Using PBE+D3(BJ) in CP2K, we calculate the ionisation energy of 11 films with (11-20) faces that contain arsenic one at a time until one reaches 5.28 eV, within 0.02 eV. The geometries were taken from an earlier relaxation with PBE, a method different from the one used here. Earlier calculations provide the band gap for each of the candidates, which we collect in the table below.

```
candidate,crystal structure,film,band gap (eV)
Al3Ga2SbAs4(11-20),R3m,4.1 Å,1.7
GaInSbAs(11-20),R3m,4.4 Å,1.3
Ga3SbAs2(11-20),P3m1,8.4 Å,0.9
InAs(11-20),wurtzite,6.5 Å,1.1
Al3In2As3P2(11-20),R3m,8.2 Å,1.3
GaAlAs2(11-20),R3m,4.1 Å,1.7
GaInAs2(11-20),P3m1,6.3 Å,0.9
In2AsP(11-20),R3m,4.3 Å,1.7
Ga2SbAs(11-20),R3m,4.2 Å,1.2
AlIn2As3(11-20),P3m1,4.3 Å,1.7
Al3B3AsN5(11-20),–,"9 Å, As at the surface",1.5
```

Since earlier results for films with (11-20) faces that contain arsenic show that a larger band gap mostly comes with a higher ionisation energy, we choose the next candidate with this in mind.

The search starts with InAs(11-20), for which the result is 5.11 eV.

As this falls short, the next choice is GaInSbAs(11-20), whose band gap of 1.3 eV is larger, and its result is 4.97 eV.

With GaInSbAs(11-20), the value moved away from the target instead of towards it, which shows that the band gap is not the only factor. We continue the search. Since the result is below the target, we turn to a crystal with a larger band gap, namely Al3Ga2SbAs4(11-20) (1.7 eV). It gives 5.28 eV.

We have therefore found the crystal in question and can stop here.